### Screening of single layers for a chosen ionisation energy

Which of 11 single layers has an ionisation energy of 6.314 eV, within 0.080 eV? To answer this, the ionisation energy was calculated for one candidate at a time with HSE06@PBE in GPAW. Before these calculations, the structures had been relaxed with r2SCAN.

The band gap of each candidate, known from earlier calculations, is listed in the following table.

<table>
<tr><th>candidate</th><th>band gap (eV)</th></tr>
<tr><td>Al6Se5S</td><td>2.70</td></tr>
<tr><td>GeBiSbSe4</td><td>1.04</td></tr>
<tr><td>GeBiSbTe4</td><td>1.21</td></tr>
<tr><td>Zr3TeSeS4</td><td>1.63</td></tr>
<tr><td>GeBiSbS4</td><td>1.06</td></tr>
<tr><td>Zr3Se2S4</td><td>1.97</td></tr>
<tr><td>RbF</td><td>6.62</td></tr>
<tr><td>SbPO4</td><td>5.95</td></tr>
<tr><td>KI</td><td>4.96</td></tr>
<tr><td>InF</td><td>2.44</td></tr>
<tr><td>W2MoTe2Se2S2</td><td>1.84</td></tr>
</table>

Since, for single layers, a larger band gap has mostly been found together with a higher ionisation energy, this trend served as a guide for the choice.

First in line is W2MoTe2Se2S2, yielding 5.196 eV. Below target. Next is KI, chosen for its larger band gap (4.96 eV), with the result 6.446 eV. Too high. A crystal with a smaller band gap is chosen, Al6Se5S (2.70 eV), and gives 6.308 eV. The search thus ends with this crystal, which meets the target within the tolerance.